At which biaxial strain in the (001) plane does the volume per atom of In2SiGeO7 (Cm) reach 12.85 Å³, within 0.03 Å³? I answered this with r2SCAN calculations in VASP 6.6.1. Runs are possible at -1.5, 0, +1.5 and +3 % and at no other settings.

I began with 0 % and got 12.50 Å³.

The result so far is too low. Since stretching a crystal usually gives it more volume, I moved to +1.5 %, which gives 12.68 Å³.

The linear estimate from the last two points is about +2.9 %. I ran the closest available setting, +3 %, and got 12.84 Å³.

That is within the tolerance, so the search ends here.